### How to set the share of Sb replaced by As so that Al3GaSb4 (Pm) reaches a chosen transverse speed of sound

We want the share of Sb replaced by As at which Al3GaSb4 (Pm) has a transverse speed of sound of 2.79 km/s, give or take 0.03 km/s. The runs below use PET-MAD-S 1.6 in UPET. You can't pick an arbitrary value here. Runs are possible only at 0, 25, 50, 75 and 100 %.

A first calculation at 100 % comes out at 3.12 km/s. Too high on the first try, and that try was already at one end of the range. So the remaining candidates all lie on one side, and the next run uses 75 %, giving 2.92 km/s.

The linear estimate through the last two runs is about 59 %. Running the nearest setting, 50 %, gives 2.79 km/s. The result is within the tolerance around the target, which ends the search after three runs.